**Finding the biaxial strain in the (010) plane that gives Mn3FeP4 (Pm) a target maximum atomic spin moment**

Task: find the biaxial strain in the (010) plane at which the maximum atomic spin moment of Mn3FeP4 (Pm) reaches 1.517 μB, within 0.005 μB. Each run calculates the maximum atomic spin moment with PBE in GPAW 26.7.0. Each run must use one of the following settings: -0.75, 0, +0.75 and +1.5 %.

The search starts at +0.75 % with a result of 1.553 μB. The result lies above the target, and a single run gives no direction. The run at -0.75 % gives 1.520 μB. This meets the target 1.517 μB within the tolerance. The search ends here, after two runs.